## Finding the pressure that gives Zr2Ni (I4/mcm) a chosen lattice parameter c

The question is which pressure brings the lattice parameter c of Zr2Ni (I4/mcm) to 5.099 Å, within 0.003 Å. Calculations with PBEsol in VASP answer it. The available settings are 0, 1.5, 3 and 4.5 GPa. No others can be run.

The first run, at 0 GPa, gives 5.147 Å. So far the result is too high. Since pressure usually shortens the lattice parameters, the next setting is 3 GPa. It gave 5.100 Å. The value falls inside the tolerance. The search took two runs in all.